The question was which of 10 sheets that contain lead has a density of states near the Fermi level of 0.39 states/eV per atom, within 0.02 states/eV per atom. The density of states near the Fermi level had to be calculated with rev-vdW-DF2 in VASP for one candidate at a time. From earlier calculations, the mean nearest-neighbour distance of every candidate is already known. The values are as follows.

```json
[
  {"candidate": "Pb3SeC", "form": "2 layers", "mean nearest-neighbour distance (Å)": 2.667},
  {"candidate": "GeSnPbTe4", "form": "single layer", "mean nearest-neighbour distance (Å)": 2.967},
  {"candidate": "Ga2GePbTe2", "form": "2 layers", "mean nearest-neighbour distance (Å)": 2.626},
  {"candidate": "CuPbO2", "form": "single layer", "mean nearest-neighbour distance (Å)": 2.049},
  {"candidate": "TiPbTe3", "form": "single layer", "mean nearest-neighbour distance (Å)": 2.877},
  {"candidate": "SnPbNF", "form": "3 layers", "mean nearest-neighbour distance (Å)": 2.275},
  {"candidate": "Si2Pb3C3", "form": "single layer", "mean nearest-neighbour distance (Å)": 2.048},
  {"candidate": "SiSnPbC", "form": "single layer", "mean nearest-neighbour distance (Å)": 2.207},
  {"candidate": "GePbTeC", "form": "3 layers", "mean nearest-neighbour distance (Å)": 2.294},
  {"candidate": "Si4SnPbC4", "form": "single layer", "mean nearest-neighbour distance (Å)": 2.028}
]
```

The search was guided by a trend seen in earlier results for sheets that contain lead, namely that a larger mean nearest-neighbour distance mostly comes with a higher density of states near the Fermi level. I began with Ga2GePbTe2, whose density of states near the Fermi level came out as 0.08 states/eV per atom. The result being too low, the next candidate was GeSnPbTe4, which has a larger mean nearest-neighbour distance (2.967 Å). It gave 0.58 states/eV per atom. A linear estimate from the last two results gives a mean nearest-neighbour distance of about 2.837 Å. The closest remaining candidate is TiPbTe3, with 2.877 Å, which gave 0.56 states/eV per atom. The result being too high, the next candidate was Pb3SeC, which has a smaller mean nearest-neighbour distance (2.667 Å). It gave 0.42 states/eV per atom. I regret that the search ended without finding a crystal that meets the requirement. By the rule that guided it and by the results obtained, the mean nearest-neighbour distance of the wanted crystal should fall between 2.626 Å and 2.667 Å. No untried candidate lies in that interval. Of all the crystals computed, Pb3SeC came closest, with 0.42 states/eV per atom.